Target: ionisation energy of 6.16 eV ± 0.05 eV among 10 films with (11-20) faces that contain sulfur. Candidates are calculated one by one with PBEsol in Quantum ESPRESSO. The table lists the band gap of each candidate, taken from earlier calculations.

| candidate | crystal structure | film | band gap (eV) |
|---|---|---|---|
| Cd2SeS(11-20) | – | 8 Å, Se at the surface | 1.78 |
| Zn2Cd3Se2S3(11-20) | R3m | 8.1 Å | 1.71 |
| MnHgSeS(11-20) | P3m1 | 6.2 Å | 0.27 |
| MgZnHgS3(11-20) | P3m1 | 4.0 Å | 2.76 |
| Hf2SN2(11-20) | P6_3/mmc | 3.6 Å | 1.08 |
| Zn2SeS(11-20) | R3m | 3.9 Å | 2.64 |
| Na3LiS4(11-20) | P-6m2 | 4.3 Å | 1.63 |
| Mg2Zn2CdS5(11-20) | R3m | 3.9 Å | 2.58 |
| MgZn3HgS5(11-20) | R3m | 7.8 Å | 1.90 |
| GaCuS2(11-20) | P3m1 | 7.5 Å | 1.03 |

For films with (11-20) faces that contain sulfur, earlier results link band gap and ionisation energy: where the band gap is larger, the ionisation energy is mostly higher as well. This sets the order of the search. First candidate: Cd2SeS(11-20), ionisation energy 5.95 eV. Too low. MgZn3HgS5(11-20), whose band gap is 1.90 eV, is larger in band gap and gives 5.93 eV. MgZn3HgS5(11-20) went the wrong way despite its band gap, so the band gap alone does not decide. Continuing. To bring the value up, Mg2Zn2CdS5(11-20) is chosen for its larger band gap (2.58 eV). Result: 6.16 eV. Mg2Zn2CdS5(11-20) is within tolerance (6.16 eV). Total: three runs.